To find the biaxial strain in the (0001) plane that gives La2Te2S (R-3m) a mean nearest-neighbour distance of 3.109 Å within 0.002 Å, I ran a series of r2SCAN+D4 calculations with VASP. I could run the calculations only at the following settings: -3, -1.5, 0, +1.5 and +3 %.

I began at 0 %, which gave 3.100 Å.

The last result was too low, and because stretching a crystal usually moves its atoms apart, the following run used +1.5 %. It returned 3.110 Å.

This falls within the tolerance, and the search was complete.